We have 14 crystals that contain oxygen and want one whose maximum zone-centre phonon frequency without LO shift is 598 cm⁻¹, give or take 20 cm⁻¹. We calculate the maximum zone-centre phonon frequency without LO shift for one candidate after another with MACE-MPA-0+D3(BJ) in MACE 0.3.16.

Here is the mean nearest-neighbour distance for each candidate, taken from earlier calculations.

```
candidate                  mean nearest-neighbour distance (Å)
HfAl2PbO6 (P4/mmm)                                       1.990
TiSiO4 (I4_1md)                                          1.799
MgSiO3 (Ibam)                                            1.692
Li2TaAsO6 (R-3)                                          1.888
ScPb2BiO6 (Imm2)                                         2.129
SnCO4 (I-4)                                              1.503
TiPbTeO2 (P4/mmm)                                        2.344
ScNbSi2O8 (I-4m2)                                        1.712
SrSnO3 (cubic perovskite)                                2.211
TiSiO4 (P6_3mc)                                          1.654
LuYAl2O6 (P-3m1)                                         1.929
KYSn2O6 (Amm2)                                           2.148
P8Se11O (P1)                                             2.211
BaSnO3 (cubic perovskite)                                2.251
```

We lean on a trend from earlier results. In crystals that contain oxygen, the ones with a larger mean nearest-neighbour distance mostly show a lower maximum zone-centre phonon frequency without LO shift, and that tells us where to look. We try SrSnO3 first and find 679 cm⁻¹. The result is above the target, so we go for a larger mean nearest-neighbour distance. With TiPbTeO2, at 2.344 Å, we get 316 cm⁻¹. We take a linear estimate through the last two results: a mean nearest-neighbour distance of about 2.241 Å. The best match left is BaSnO3, at 2.251 Å, which gives 591 cm⁻¹. Here we find it: this is the crystal we are after.